## Al3NiRu (I4mm) with the pressure varied to match a required lattice parameter c

Using PBE in Quantum ESPRESSO, we searched for the pressure at which the lattice parameter c of Al3NiRu (I4mm) equalled 13.83 Å within 0.01 Å. Only 0, 2.5, 5 and 7.5 GPa were open to calculation, so the answer had to be chosen from among these values.

The search started with a run at 0 GPa, which gave 14.04 Å. The result so far was too high. Since pressure usually shortens the lattice parameters, the next run used 2.5 GPa, which gave 13.97 Å. Drawing a straight line through the last two results, we estimated the target at about 7.5 GPa. We ran at 7.5 GPa, the nearest available setting, and obtained 13.83 Å. The value was within the tolerance of the target, which ended the search.

All runs from this exercise are collected in the following table in the order in which they were made.

| pressure (GPa) | c (Å) |
|---|---|
| 0 | 14.04 |
| 2.5 | 13.97 |
| 7.5 | 13.83 |